### Mean nearest-neighbour distance of SnGeSiC (P3m1) as a function of biaxial strain in the (0001) plane

At what biaxial strain in the (0001) plane does the mean nearest-neighbour distance of SnGeSiC (P3m1) come to 2.081 Å, within 0.001 Å? To answer this, we carried out MACE-MPA-0 calculations with MACE. Only the settings -3, -2, -1 and 0 % are accessible in these calculations.

Starting at 0 %, we obtain 2.094 Å. At this point the value is too high. It is known that stretching a crystal usually moves its atoms apart. Following this, we chose -1 %, which gives 2.087 Å. A straight line through the last two runs reaches the target at about -1.9 %. The nearest available setting is -2 %, which gives 2.081 Å. With this, the target of 2.081 Å is met within the tolerance, and the search is finished after three runs.